For ZrMoC2 (P4/mmm), the task is to find the strain along [001] under uniaxial stress at which the Fermi velocity equals 6.255 ×10⁵ m/s to within 0.009 ×10⁵ m/s. The runs below are PBEsol calculations done in VASP. The runs can only be made at the following settings: 0, +0.75, +1.5 and +2.25 %.

The first run, at 0 %, gives 6.362 ×10⁵ m/s. The first run was made at an extreme setting, and the result was above the target. This leaves settings on one side only. We therefore try +0.75 % next and obtain 6.311 ×10⁵ m/s. From the last two runs, a linear estimate gives about +1.57 %. The run at +1.5 %, the nearest setting available, yields 6.250 ×10⁵ m/s. That is close enough to 6.255 ×10⁵ m/s, and no further runs are needed.